**Adjustment of pressure to meet a lattice parameter a specification for ScAlN2 (P4/mmm)**

This memo reports a search for the pressure at which ScAlN2 (P4/mmm) has a lattice parameter a of 3.035 Å, to within 0.002 Å. All runs use PBEsol in GPAW. Runs are available only at 0, 3, 6 and 9 GPa.

The first run, at 6 GPa, gives 3.011 Å.
The value so far is too low. Since pressure usually shortens the lattice parameters, the next run moves to 3 GPa, which gives 3.023 Å.
A straight line through the last two runs reaches the target at about 0.0 GPa. The nearest available setting is 0 GPa, which gives 3.036 Å.
Since this is within tolerance, the search ends after three runs.

All runs described above are listed below in the order they were made.

| pressure (GPa) | a (Å) |
|---|---|
| 6 | 3.011 |
| 3 | 3.023 |
| 0 | 3.036 |